For ZrHfGe2O8 (Pmm2), we need the pressure at which its minimum direct gap comes to 2.74 eV within 0.02 eV. We find it with GLLB-SC runs in GPAW. Before these calculations, the crystal structures were relaxed with PBE+D3(BJ). We can run at 0, 2, 4 and 8 GPa only.

At 8 GPa, the first result is 3.03 eV. Since the opening run used a limiting setting and its value was too high, only one side is left to try. Running 4 GPa next gives 2.85 eV. From a straight line through the two latest results, the target should lie near 1.6 GPa. The closest setting, 2 GPa, gives 2.75 eV. Since this falls within the tolerance, no further run is needed.